The maximum zone-centre phonon frequency without LO shift of Mo2Se3S (P3m1) is to be brought to 429.3 cm⁻¹, within 0.6 cm⁻¹, by choosing the biaxial strain in the (0001) plane. Each run is a PBE+D3(BJ) calculation in VASP 6.6.1. Only -1.5, -0.75, 0, +0.75 and +1.5 % may be used as settings for the runs.

Run 1 at -0.75 %: 435.3 cm⁻¹. The result is too high. To find the direction a second run is needed: at 0 % it gives 432.3 cm⁻¹. A linear estimate from the last two runs puts the target near +0.75 %. We take the closest setting, +0.75 %, and obtain 428.9 cm⁻¹. This falls within the tolerance, which ends the search.